I want the thickness of a hydrogen-capped film with (110) faces that brings the ionisation energy of SiGe (zinc blende) to 4.332 eV, within 0.010 eV, and I find it through PBEsol calculations in VASP. The crystal structures used here had been relaxed beforehand with r2SCAN. Runs are possible at 4, 9.9, 15.9 and 21.8 Å, and at no settings outside this list.

Starting at 4 Å, I get 4.944 eV. Because the first run, at the end of the range, gave a value that was too high, I could only move in one direction. I chose 9.9 Å and obtained 4.441 eV. Moving the same way again, I run at 15.9 Å, since the last step did not go far enough. The result is 4.360 eV. That moved toward the target without reaching it. I continue in the same direction to 21.8 Å and get 4.326 eV. With that, the target is met and no further runs are needed.